## Dependence of the density of MnFeCoNi5 (Pmm2) on biaxial strain in the (001) plane

Target: a density of 8.83 g/cm³ ± 0.01 g/cm³ for MnFeCoNi5 (Pmm2). Parameter varied: biaxial strain in the (001) plane. Method: PBEsol, VASP 6.6.1. No setting other than 0, +1.2, +2.4 and +3.6 % can be used in the runs.

Run 1, at 0 %, gives 8.99 g/cm³. The current result is too high. It is known that stretching a crystal usually lowers its density, so the search moves to +2.4 %, where the value is 8.83 g/cm³. With this result inside the tolerance, the search is concluded.